**Searching among films that contain magnesium for a prescribed ionisation energy**

This section follows a search among 10 films that contain magnesium for an ionisation energy of 6.1 eV, within 0.1 eV, in which the candidates are calculated one at a time with LDA in SIESTA. The geometries on which these values rest were obtained earlier by relaxation with r2SCAN.

Earlier calculations provide the band gap for every candidate, as collected below.

| candidate | crystal structure | film | band gap (eV) |
|---|---|---|---|
| MgZnCd3Te5(11-20) | R3m | 6.8 Å | 1.767 |
| Mg2Zn2CdTe5(010) | Imm2 | 4.4 Å | 2.308 |
| MgSc2GeO6(010) | P2_1/c | 10.6 Å | 3.041 |
| MgCd4Te4S(010) | Cm | 4.6 Å | 2.330 |
| MgZn4S5(100) | Imm2 | 7.6 Å | 2.819 |
| MgPb3S4(10-10) | R-3m | 3.5 Å | 0.269 |
| Mg3HgSe2S2(11-20) | P3m1 | 4.1 Å | 2.575 |
| Mg2SeS(110) | P4/mmm | 10.6 Å | 2.297 |
| MgZn2Cd2Te5(11-20) | R3m | 6.7 Å | 1.850 |
| MgTe(001) | rock salt | 9.0 Å | 0.379 |

The candidates are chosen with a rule drawn from earlier results for films that contain magnesium, in which those with a larger band gap have mostly shown a higher ionisation energy. For the first candidate, MgSc2GeO6(010), the ionisation energy is found to be 6.5 eV. Since the result exceeds the target, we turn to a smaller band gap and take MgCd4Te4S(010), with 2.330 eV, which gives 5.9 eV. On a linear estimate from the last two results, the target corresponds to a band gap of roughly 2.567 eV. The closest remaining candidate is Mg3HgSe2S2(11-20), at 2.575 eV, which yields 6.0 eV. The value lies within the tolerance, so this is the crystal the search was meant to find.